### Finding the biaxial strain in the (11-20) plane that gives ZrTiVN3 (P3m1) a chosen volume per atom

Using MACE with MACE-MPA-0, runs at several values of the biaxial strain in the (11-20) plane are made until the volume per atom of ZrTiVN3 (P3m1) is within 0.02 Å³ of 9.78 Å³. Runs are available only at the following settings: -3, -2, -1 and 0 %.

Starting at 0 %, the calculation gives 10.12 Å³. Going to −2 % is the natural next step, because the value is too high and stretching a crystal usually gives it more volume. The run at −2 % gives 9.90 Å³. From a straight line through the two latest results, the target should be reached at roughly −3.1 %. At −3 %, the nearest setting available, the result is 9.79 Å³. That is within the tolerance of the target, so the search ends after three runs in total.